A value of the biaxial strain in the (0001) plane is sought for which Zn2AsI (R3m) has a volume per atom of 26.75 Å³, within 0.08 Å³. The volume per atom is calculated with PBEsol using Quantum ESPRESSO. Only the settings -1, 0, +1 and +2 % can be used for runs.

A first calculation is made at 0 %, with the result 26.55 Å³. The current value being too low, the next setting is taken on the side indicated by the fact that stretching a crystal usually gives it more volume. At +1 %, 26.93 Å³ is found. A setting that meets the tolerance is not found. The target, 26.75 Å³, is bracketed by the results for the neighbouring settings 0 % and +1 %. The closer of these is +1 %, which gives 26.93 Å³. An estimate of about +0.5 % for the setting that would reach the target is obtained by linear interpolation.